I want to know at which biaxial strain in the (110) plane the volume per atom of Al5CuW2 (P4/mmm) comes to 14.33 Å³, within 0.04 Å³. To find out, I run PET-MAD-S 1.6 calculations in UPET. I can only run the calculation at the following settings: -1.6, -0.8, 0, +0.8 and +1.6 %.

I start with a run at +1.6 % and obtain 14.90 Å³.

My result is too high at this point. Since stretching a crystal usually gives it more volume, the next setting should be +0.8 %. It gives 14.70 Å³.

From the last two runs, a straight line suggests about -0.68 %. I take -0.8 %, the nearest available setting, which gives 14.32 Å³.

At -0.8 % the value is 14.32 Å³, which meets the target of 14.33 Å³. This took three runs.